The task is to find the biaxial strain in its plane at which Sb2Te2S (single layer) has a band gap of 0.759 eV, within 0.009 eV. For this, calculations are made with PBE in VASP 6.6.1. For this question, the settings at which runs can be carried out are -2.4, -1.2, 0, +1.2 and +2.4 %, and no others.

A value of 0.782 eV is found in the first run, which is made at 0 %. Since the value is too high and the right direction is not yet known, a second run is made at -2.4 %. This gives 0.865 eV. A straight line through the last two runs reaches the target at about +0.7 %. The nearest setting available is +1.2 %, where 0.739 eV is obtained. The search ends here without success. Between 0 % and +1.2 % there is no further setting, and the target of 0.759 eV is passed somewhere between their results, yet both lie outside the tolerance. +1.2 % gives the nearest value, 0.739 eV. Interpolating linearly, about +0.6 % would be needed.